### Searching crystals of space group Fmmm for a target mean nearest-neighbour distance

Which of 12 crystals of space group Fmmm has a mean nearest-neighbour distance of 2.44 Å, within 0.01 Å? The mean nearest-neighbour distance is calculated with PBE in SIESTA, one candidate at a time. The table lists the known mean atomic mass of each candidate.

```
candidate  mean atomic mass (u)
W2MoSi6                   70.24
VRe4                     159.16
Na5In3O4                  43.62
AlW2                     131.55
AlCuPt                    95.20
AgW4                     168.65
TaW2                     182.88
AlCuRh                    64.48
W2Mo3                    131.11
Ti3W4                    125.57
VMo4                      86.95
W3Mo2                    148.68
```

Earlier results for crystals of space group Fmmm show that a higher mean atomic mass mostly goes with a larger mean nearest-neighbour distance. This guides the choice. The first run, on Na5In3O4, yields 2.32 Å. Below the target. Next is VMo4, whose mean atomic mass is higher at 86.95 u, giving 2.68 Å. A linear estimate gives a mean atomic mass of about 58.06 u for the target. Among those left, AlCuRh with 64.48 u is closest, and its value is 2.51 Å. The search closes here. From the results and the rule used to pick candidates, the wanted mean atomic mass lies between 43.62 u and 64.48 u, and none of the untried crystals has a value in that range. Closest so far: AlCuRh, with 2.51 Å.